The aim is the pressure that brings the Drude plasma energy of Pt2Si (I4/mmm) to 7.405 eV, within 0.006 eV. Calculations with r2SCAN in the unnamed plane-wave code answer this. Runs exist for 0, 2, 4, 6 and 8 GPa and for no other setting.

The calculation at 0 GPa comes first and gives 7.358 eV.

With the first run at an end of the range and its value too low, the remaining candidates all lie on one side. 4 GPa comes next and yields 7.434 eV.

A straight line through the last two runs reaches the target at about 2.5 GPa. The nearest available setting, 2 GPa, gives 7.405 eV.

With 7.405 eV at 2 GPa, the target of 7.405 eV is reached after three runs.